I sought the biaxial strain in the (100) plane at which the density of InCuPI (I2_12_12_1) comes to 5.361 g/cm³ with a tolerance of 0.010 g/cm³, running LDA calculations in SIESTA 5.4.2 at several settings. Calculations are available only at the following settings: -3, -1.5, 0, +1.5 and +3 %.

I started the search at 0 %, where the value comes out as 5.409 g/cm³. The value so far is too high. Since stretching a crystal usually lowers its density, I move to +1.5 %, which gives 5.362 g/cm³. That is close enough to 5.361 g/cm³, and the search is complete.